**Selection of films with (10-11) faces by minimum direct gap**

The question was which of 10 films with (10-11) faces had a minimum direct gap of 2.72 eV, within 0.10 eV. It was answered by PBEsol calculations in the unnamed plane-wave code, one candidate after another. Before the search, the mean nearest-neighbour distance of each candidate was already known from earlier calculations:

| candidate | crystal structure | film | mean nearest-neighbour distance (Å) |
|---|---|---|---|
| CdTiO3(10-11) | R-3 | 13.0 Å | 1.917 |
| MgGeO3(10-11) | R-3 | 4.1 Å | 1.900 |
| CaSnO3(10-11) | R-3 | 18.2 Å | 2.083 |
| BaCd2As2(10-11) | P-3m1 | 10.4 Å | 2.766 |
| Sc2O3(10-11) | P-3m1 | 10.3 Å | 1.973 |
| MgZn2N2(10-11) | P-3m1 | 12.8 Å | 2.062 |
| SrMg2As2(10-11) | P-3m1 | 13.5 Å | 2.738 |
| TeSe2(10-11) | – | 10 Å, Se at the surface | 2.474 |
| Mg3P2(10-11) | P-3m1 | 12.5 Å | 2.511 |
| KSbO3(10-11) | R-3 | 18.2 Å | 2.103 |

The choice of the next candidate was guided by earlier results for films with (10-11) faces: in these, a larger mean nearest-neighbour distance was mostly found together with a smaller minimum direct gap. The search began with TeSe2(10-11), whose minimum direct gap came out as 0.21 eV. Since the value was too low, MgGeO3(10-11) was calculated next, as its mean nearest-neighbour distance of 1.900 Å was smaller. The result was 3.04 eV. The straight line through the two latest results met the target at a mean nearest-neighbour distance of about 1.965 Å, and Sc2O3(10-11), at 1.973 Å, was the nearest candidate left. It gave 0.84 eV. A linear estimate from the last two results placed the target near a mean nearest-neighbour distance of 1.911 Å. The closest remaining candidate was CdTiO3(10-11), at 1.917 Å, which gave 2.90 eV. No crystal was found. Over four runs, the computed values, together with the search rule, narrowed the expected mean nearest-neighbour distance to the range from 1.917 Å to 1.973 Å. No untried candidate lay in this range. The closest computed value was 2.90 eV, for CdTiO3(10-11).